We look for the biaxial strain in the (001) plane that brings the density of YScAlN3 (Imm2) to 4.746 g/cm³, within 0.010 g/cm³, using PET-MAD-S 1.6 calculations in UPET. Only the settings 0, +1.2, +2.4 and +3.6 % are available for calculation.

We start at +3.6 % and obtain 4.574 g/cm³. The current value is too low. It is known that stretching a crystal usually lowers its density, so the search shifts to +2.4 % and finds 4.663 g/cm³. A linear estimate places the target around +1.3 %. We take the nearest setting, +1.2 %, and obtain 4.753 g/cm³. The value falls inside the tolerance around the target, which ends the search after three runs.